Goal: find the pressure at which the density of SrZrO3 (cubic perovskite) reaches 5.32 g/cm³, within 0.02 g/cm³. Calculations with PBEsol in the unnamed code. We can compute at -1, 0, 0.3, 0.7, 1.5, 3, 5, 7.5 and 10 GPa, and at no setting in between.

Run 1: 0 GPa, result 5.35 g/cm³. Current result: too high. Because pressure raises the density, −1 GPa is the setting to try next. The run gives 5.31 g/cm³. This is within tolerance of the target, so the search ends.